### The density of states near the Fermi level of films that contain zirconium and the search for a target value

Among 14 films that contain zirconium, which one has a density of states near the Fermi level of 0.890 states/eV per atom to within 0.030 states/eV per atom? We calculate the density of states near the Fermi level with PBEsol in VASP, taking one candidate at a time.

For each candidate, the mean nearest-neighbour distance is already known from earlier calculations, and we list it below.

<table>
<tr><th>candidate</th><th>crystal structure</th><th>film</th><th>mean nearest-neighbour distance (Å)</th></tr>
<tr><td>Zr5Ru3Mo2(110)</td><td>–</td><td>11 Å, Mo at the surface</td><td>2.7962</td></tr>
<tr><td>ZrNbCN(11-20)</td><td>R3m</td><td>8.0 Å</td><td>2.1204</td></tr>
<tr><td>Zr5Hf3Al2(11-20)</td><td>–</td><td>8 Å, Al at the surface</td><td>2.9898</td></tr>
<tr><td>ZrC(001)</td><td>rock salt</td><td>4.7 Å</td><td>2.1985</td></tr>
<tr><td>ZrHfCN(110)</td><td>P4/mmm</td><td>6.9 Å</td><td>2.2269</td></tr>
<tr><td>ZrPtSi2(100)</td><td>Pmn2_1</td><td>4.1 Å</td><td>2.4999</td></tr>
<tr><td>ZrHfNi2(001)</td><td>–</td><td>8 Å, Zr at the surface</td><td>2.5457</td></tr>
<tr><td>Zr2CN(11-20)</td><td>R-3m</td><td>8.2 Å</td><td>2.2035</td></tr>
<tr><td>ZrTaNbP3(10-10)</td><td>–</td><td>10 Å, Zr at the surface</td><td>2.5265</td></tr>
<tr><td>Zr3AlSi2(110)</td><td>–</td><td>10 Å, Al at the surface</td><td>2.7017</td></tr>
<tr><td>ZrVN2(10-10)</td><td>R-3m</td><td>4.5 Å</td><td>1.9730</td></tr>
<tr><td>ZrNiSi2(100)</td><td>Pmn2_1</td><td>7.7 Å</td><td>2.4084</td></tr>
<tr><td>ZrN(110)</td><td>rock salt</td><td>9.6 Å</td><td>2.2017</td></tr>
<tr><td>Zr5Be3Ga2B5(11-20)</td><td>–</td><td>8 Å, Ga at the surface</td><td>2.1072</td></tr>
</table>

We know from earlier results that, within films that contain zirconium, a larger mean nearest-neighbour distance usually comes with a higher density of states near the Fermi level, and we let this guide the choice. Our first calculation is for ZrN(110), and the result is 0.347 states/eV per atom. We are below the target, so a crystal with a larger mean nearest-neighbour distance comes next. For Zr3AlSi2(110), with 2.7017 Å, the value is 0.661 states/eV per atom. Since the value is too low, we choose Zr5Hf3Al2(11-20), which has a larger mean nearest-neighbour distance of 2.9898 Å. The calculation yields 1.288 states/eV per atom. If the value changed linearly with the mean nearest-neighbour distance, the target would lie at about 2.8069 Å. Of the candidates still open, Zr5Ru3Mo2(110) (2.7962 Å) is the closest, and it gives 0.901 states/eV per atom. This crystal therefore meets the target of 0.890 states/eV per atom within the tolerance, and the search ends after four runs.